**Selection from crystals that contain tin by minimum direct gap**

The aim is to find, among 9 crystals that contain tin, one with a minimum direct gap of 1.41 eV, within 0.04 eV. Candidates are calculated one by one with LDA in VASP 6.6.1. From earlier calculations, the volume per atom values are as follows.

```
candidate	volume per atom (Å³)
SiSn3S8 (R-3m)	21.25
SnPbTeSe (P3m1)	37.42
Sn3N4 (P31c)	16.56
Si3Ge4Sn (Pmm2)	22.64
TiSnPb2O6 (Pmm2)	12.77
ZrTiSn2S2O4 (I4mm)	16.34
HgSnS3 (R-3)	21.83
SnO2 (P3_221)	14.67
SiGeSn2N4 (Pmc2_1)	12.88
```

For crystals that contain tin, previous results link a larger volume per atom to a smaller minimum direct gap in most cases, which informs the next choice.

1. Run 1 is Si3Ge4Sn. Its minimum direct gap is 0.25 eV.
2. Since the value is below the target, a candidate with a smaller volume per atom follows: TiSnPb2O6, at 12.77 Å³. Result: 2.31 eV.
3. The straight line through the last two results reaches the target at a volume per atom of about 17.08 Å³, and Sn3N4 (16.56 Å³) is closest among those left. It gives 0.45 eV.
4. A straight line through the last two results puts the target at a volume per atom of about 14.60 Å³. Of the remaining candidates, SnO2 comes nearest, with 14.67 Å³. It gives 1.41 eV.

It matches the target of 1.41 eV. Search complete after four runs.